Which of 12 crystals with the rock-salt structure comes to a maximum zone-centre phonon frequency without LO shift of 318.2 cm⁻¹, give or take 10.0 cm⁻¹? To find out, PET-MAD-S 1.6 calculations in UPET 0.3.1 are run for one candidate at a time.

The following table gives, for each candidate, the bulk modulus obtained in earlier calculations.

| candidate | bulk modulus (GPa) |
|---|---|
| LuN | 166.50 |
| LaSe | 76.86 |
| TiSi | 120.85 |
| SnSb | 57.23 |
| AlN | 229.94 |
| InS | 53.99 |
| LaSb | 46.82 |
| GaAs | 81.85 |
| InSb | 51.08 |
| GaN | 254.59 |
| LaS | 92.34 |
| CdO | 148.28 |

The choice is guided by earlier results for crystals with the rock-salt structure, in which the bulk modulus and the maximum zone-centre phonon frequency without LO shift mostly rise together.

First to be calculated is AlN, which comes out at 446.7 cm⁻¹. Since the result lies above the target, the next candidate should have a lower bulk modulus. The crystal LuN, with 166.50 GPa, gives 321.6 cm⁻¹. This meets the target of 318.2 cm⁻¹ within the tolerance, so this crystal is the match, after two runs.